### Finding the share of S replaced by Se at which TaS2 (single layer) reaches a target mean nearest-neighbour distance

For TaS2 (single layer), where does the mean nearest-neighbour distance hit 2.615 Å, to within 0.007 Å, as we vary the share of S replaced by Se? We find out with SevenNet-l3i5 in SevenNet 0.13.0. Keep in mind, though, that runs are possible at 0, 16.7, 50, 83.3 and 100 % and nowhere in between.

Beginning at 16.7 %, the result is 2.497 Å. The value falls short, and with only one point we don't know which way to go. A second run at 83.3 % gives 2.555 Å. The last step helped but fell short, so the next run is at 100 %, further along. It gives 2.615 Å. This lands close enough to 2.615 Å, so we are done after three runs.

Here are all of those runs again, listed in the order we did them.

| share replaced (%) | mean nearest-neighbour distance (Å) |
|---|---|
| 16.7 | 2.497 |
| 83.3 | 2.555 |
| 100 | 2.615 |